This search covers 14 crystals that contain aluminium. It looks for a density of 7.301 g/cm³, within 0.200 g/cm³. Each run is a PBE+D3(BJ) calculation in VASP for a single candidate.

For each candidate, the mean atomic mass is already known. It is given below.

\begin{tabular}{lrr}
\hline
candidate & structure & mean atomic mass (u) \\
\hline
Al4Se3S & R3m & 47.1 \\
AlBN2 & P-4m2 & 16.5 \\
AlCuBr4 & C2/m & 68.4 \\
Al3In3Se4S2 & Cm & 67.1 \\
VAlSe4 & P2/m & 65.6 \\
AlGaAsN & P-6m2 & 46.4 \\
AlIn2N3 & P3m1 & 49.8 \\
AlIn3O6 & R3 & 46.7 \\
AlB4P5 & Fmm2 & 22.5 \\
Al2SbAs & R3m & 62.7 \\
MgAlSi & P4/nmm & 26.5 \\
AlBiAsP & P3m1 & 85.5 \\
Al2B2PN3 & R3m & 18.6 \\
AlInBiSb & Pmm2 & 118.1 \\
\hline
\end{tabular}

For crystals that contain aluminium, earlier results link the mean atomic mass to the density. A higher mean atomic mass mostly means a higher density. Candidates are chosen accordingly. The first candidate is Al4Se3S. Its density comes out as 3.301 g/cm³. Too low. The next pick is AlInBiSb, whose mean atomic mass is higher, at 118.1 u. It gives 7.265 g/cm³. The tolerance is met. This crystal is the result of the search.